Which of the crystals that contain germanium reaches the wanted band gap

Task: among 10 crystals that contain germanium, find one whose band gap is 2.9 eV, within 0.1 eV. The band gap comes from GAM calculations in VASP, done one at a time. Before these calculations, the structures had been relaxed with r2SCAN.

For each candidate, the mean atomic mass is already available:

```
candidate      structure  mean atomic mass (u)
GeSnO4            I4_1md                    43
Si3Ge2SnN8            Cc                    33
HfSi3Ge2N8            Cc                    37
Cu2GeTe3            Imm2                    97
GeO2              rutile                    35
GeSn3O8             Immm                    46
HfCo4Ge6           I-42m                    77
MnCu4HgGe2Te8       Amm2                   105
Ge3SnO8             Immm                    39
Cu2HgGeTe4         I-42m                   114
```

Among crystals that contain germanium, a higher mean atomic mass mostly goes with a smaller band gap, according to earlier results. The search uses this as a guide. GeSn3O8 is calculated first. The result is 1.2 eV. Too low. The search moves to a lower mean atomic mass and takes Si3Ge2SnN8 (33 u). Its result is 3.0 eV. This is the crystal the search was aiming for.